## Which of the crystals that contain oxygen has the wanted formation energy?

Which of 14 crystals that contain oxygen has a formation energy of -1.315 eV/atom, within 0.070 eV/atom? We calculate the formation energy for one candidate at a time with N12 in VASP.

For every candidate we already know the mean atomic mass, given in the following table.

```
candidate,structure,mean atomic mass (u)
Ca3Nb2O8,C2/m,33
ZnWO4,P2/c,52
SrO,rock salt,52
Ca3V2O8,C2/m,27
AlInAu2O4,R-3m,75
Rb2KNb3O9,P3m1,42
MgHfO3,R3c,50
AlGaAu2O4,R-3m,69
ZrO2,fluorite,41
BaPdO3,P6_3/mmc,58
Zr2SiGeO8,I-4,34
HfTiZn2O6,R3,45
BaGeO3,cubic perovskite,52
Ca2LiRuO6,I4/m,28
```

To choose the next candidate, we rely on a trend seen in earlier results for crystals that contain oxygen: a higher mean atomic mass mostly comes with a higher formation energy. The first candidate is Zr2SiGeO8, and its formation energy comes out as -2.859 eV/atom. To bring the result up, we choose AlInAu2O4, whose mean atomic mass is higher at 75 u. The calculation gives -1.310 eV/atom. With this result inside the tolerance, the search has found its crystal after two runs.